This section finds the biaxial strain in the (0001) plane at which the elastic constant C13 of C (P6_3/mmc) comes to -7.00 GPa, within 0.40 GPa, using calculations with rev-vdW-DF2 in Quantum ESPRESSO. Calculations are available only at 0, +0.5, +1 and +1.5 %.

A first run at 0 % yields -4.28 GPa.

The search began at the end of the range of settings, where the result came out too high. This leaves settings on one side only. With +0.5 % the calculation gives -7.05 GPa. That is close enough to the target of -7.00 GPa, and the search stops here.